Search among crystals of space group P2/m for a target minimum direct gap

Task: find which of 9 crystals of space group P2/m has a minimum direct gap of 3.7 eV, within 0.1 eV. The minimum direct gap is calculated for one candidate at a time with HSE06 in VASP. The geometries were taken from a previous relaxation with LDA. For guidance, the mean atomic mass of each candidate is known and tabulated here.

```json
[
  {"candidate": "ScCdS2Cl", "mean atomic mass (u)": 51.39},
  {"candidate": "ZrTi3O8", "mean atomic mass (u)": 30.23},
  {"candidate": "InCdS2Cl", "mean atomic mass (u)": 65.36},
  {"candidate": "Sc2AlInN4", "mean atomic mass (u)": 35.97},
  {"candidate": "FeRuS4", "mean atomic mass (u)": 47.53},
  {"candidate": "AlCdS2Cl", "mean atomic mass (u)": 47.79},
  {"candidate": "ZrHf3O8", "mean atomic mass (u)": 62.89},
  {"candidate": "HfTi3O8", "mean atomic mass (u)": 37.51},
  {"candidate": "FeRuSe4", "mean atomic mass (u)": 78.80}
]
```

For crystals of space group P2/m, earlier results link a higher mean atomic mass to a mostly smaller minimum direct gap. The next candidate is chosen on that basis. AlCdS2Cl is calculated first and gives 2.8 eV. This is too low, so a crystal with a lower mean atomic mass is next: Sc2AlInN4, with 35.97 u. It gives 2.7 eV. The result for Sc2AlInN4 moved away from the target, against the rule of thumb. Mean atomic mass is therefore not the only factor. The search continues. Since the result is below target, ZrTi3O8 is chosen for its lower mean atomic mass of 30.23 u. It gives 3.7 eV. This crystal meets the target, and no further candidates need to be checked.